Adjusting the in-plane stress of LaPb3 (Cu3Au type) by varying the biaxial strain in the (001) plane

To determine the biaxial strain in the (001) plane at which LaPb3 (Cu3Au type) attains an in-plane stress of 0.924 GPa, within 0.100 GPa, a series of r2SCAN calculations was carried out in VASP. Calculations are available only at -2, -1, +1 and +2 %, so the search is confined to these settings.

A first run at −2 % produces −1.025 GPa. It is known that more stretching needs more tensile stress. As the result so far was too low, the search continued with +1 %, yielding 0.443 GPa. According to a linear estimate from the last two runs, the target lies near +2.0 %. At +2 %, the nearest setting available, the calculation yields 0.935 GPa. That result falls within the tolerance, which brought the search to an end.